# Locating the biaxial strain in the (001) plane at which Lu2NbAlO7 (Cm) attains a target density

Using VASP at the LAK level, we search for the biaxial strain in the (001) plane at which Lu2NbAlO7 (Cm) attains a density of 5.950 g/cm³, to within 0.007 g/cm³. No settings other than -0.8, 0, +0.8 and +1.6 % were included in the calculations.

The search begins at 0 %, where the value is 6.046 g/cm³. The result to date is too high. It is established that stretching a crystal usually lowers its density, so the search continues with +0.8 %, for which a value of 5.998 g/cm³ is obtained. The last two runs, joined by a straight line, indicate a setting of about +1.60 %. The nearest available choice is +1.6 %, returning 5.951 g/cm³. As this matches 5.950 g/cm³ within the tolerance, the procedure is complete after three runs.